### Maximum zone-centre phonon frequency without LO shift of InBiBr6 (single layer) as a function of biaxial strain in its plane

The aim is to find the biaxial strain in its plane for which InBiBr6 (single layer) has a maximum zone-centre phonon frequency without LO shift of 199.38 cm⁻¹, with a tolerance of 0.60 cm⁻¹. Each run is a calculation with PBEsol in GPAW. Keep in mind that runs exist for 0, +1.2, +2.4 and +4.8 % only.

The first run, at +4.8 %, gives 190.12 cm⁻¹.

The first run was made at an extreme setting, and the result was below the target. Only one side of the range is left to try. With +1.2 % the value is 199.68 cm⁻¹. The result lies within the tolerance, and no further runs are needed.